Out of 10 films with (110) faces, we look for a crystal whose electron affinity comes to 2.4 eV, allowing 0.1 eV. Its electron affinity is computed candidate by candidate with PBE+rVV10L in VASP. Before these calculations, the crystal structures had been relaxed with a different method, namely PBE.

The table below lists, for each candidate, the band gap obtained in earlier calculations.

| candidate | crystal structure | film | band gap (eV) |
|---|---|---|---|
| K2IBr(110) | P4/mmm | 8.9 Å | 3.156 |
| GaSb(110) | zinc blende | 13.2 Å | 0.357 |
| KNaCl2(110) | – | 8 Å, K at the surface | 4.268 |
| CsI(110) | CsCl type | 9.9 Å | 3.177 |
| NaCl(110) | rock salt | 18.1 Å | 4.231 |
| NaLaO2(110) | I4_1/amd | 10.2 Å | 1.796 |
| BAs(110) | zinc blende | 20.4 Å | 0.279 |
| NaAgCl2(110) | – | 8 Å, Ag at the surface | 2.201 |
| BaSrO2(110) | P4/mmm | 8.2 Å | 1.743 |
| Ge2N2O(110) | Imm2 | 11.8 Å | 1.655 |

Among films with (110) faces, a larger band gap has mostly gone together with a smaller electron affinity in earlier results, and the search uses this to decide which candidate to try.

1. The first candidate is BAs(110), and its electron affinity comes out as 4.8 eV.
2. Because the last value is too high, the next candidate should have a larger band gap. K2IBr(110), at 3.156 eV, is chosen and yields 2.1 eV.
3. Because the last value is too low, the next candidate should have a smaller band gap. NaAgCl2(110), at 2.201 eV, is chosen and yields 4.4 eV.

The results gathered so far, read alongside the rule that steered the search, point to a band gap somewhere between 2.201 eV and 3.156 eV for the crystal we are looking for. None of the remaining candidates lies in that range, so the search stops here. Of all the crystals computed, K2IBr(110) came nearest, at 2.1 eV.